## Solution: choosing the strain along [001] under uniaxial stress that gives Si3Ge3N8 (C2) its wanted transverse strain

For Si3Ge3N8 (C2), find the strain along [001] under uniaxial stress at which the transverse strain comes to 0.4 % within 0.1 %. Each run is a calculation with LDA in VASP. Runs can be done only at -2.4, -1.2, +1.2 and +2.4 %.

The first run, at +1.2 %, gives −0.4 %. So far the result is too low, and a crystal that is stretched in one direction usually shrinks across it. This points to −2.4 % as the next setting. It gives 0.9 %.

Drawing a straight line through the last two results puts the target at about −1.0 %, so −1.2 % is run next and gives 0.4 %. Since this lies within the tolerance of the target value, no further runs are needed.